**Determination of the biaxial strain in the (110) plane at which LiAg (CsCl type) attains a prescribed volume per atom**

Calculations with PBEsol, performed with the unnamed code, are used to establish at which biaxial strain in the (110) plane the volume per atom of LiAg (CsCl type) comes to 14.80 Å³ within 0.02 Å³. The settings open to calculation are restricted to -1, 0, +1 and +2 %.

A first calculation is made at +2 %, giving 15.28 Å³. Because the current result is too high and stretching a crystal usually gives it more volume, the search proceeds to 0 %. The value found there is 14.97 Å³.

A straight line drawn through the last two points meets the target at about -1.1 %. The next run is carried out at the nearest available setting, -1 %, with the result 14.81 Å³. With this result the target of 14.80 Å³ is reached within the tolerance, and the search is ended.

The runs described above are listed in the table below in the order in which they were carried out.

| strain (%) | volume per atom (Å³) |
|---|---|
| 2 | 15.28 |
| 0 | 14.97 |
| -1 | 14.81 |